Among 11 crystals that contain gallium, a crystal is sought with a band gap of 0.97 eV, within a tolerance of 0.07 eV. The band gap of each candidate is calculated in turn with PBEsol, using VASP.

The mean atomic mass of each candidate, already known, is listed in the following table.

```
candidate          mean atomic mass (u)
YGaNi3Bi (P-6m2)                  90.61
Al3Ga3As5P (Cm)                   57.97
AlGa3SbN3 (P3m1)                  49.99
YAl2GaN4 (P-42m)                  33.58
MgScGaO4 (Imma)                   29.00
Ce2GaSb4As (I4mm)                113.99
ScGaN2 (P-6m2)                    35.67
GaInAsN (Pmm2)                    68.37
GaInBi2O6 (P-6m2)                 69.85
MgTiGaIr (F-43m)                  83.53
Ga3BSb2N2 (Pm)                    61.44
```

For crystals that contain gallium, earlier results suggest that a higher mean atomic mass usually accompanies a smaller band gap, and the candidates are chosen with this in mind.

Ce2GaSb4As is calculated first and gives 0.00 eV.

This result is too low, so a crystal with a lower mean atomic mass is taken next: MgTiGaIr, with a mean atomic mass of 83.53 u. It gives 1.01 eV.

Accordingly, this is the crystal that was looked for, and no further candidates need be examined.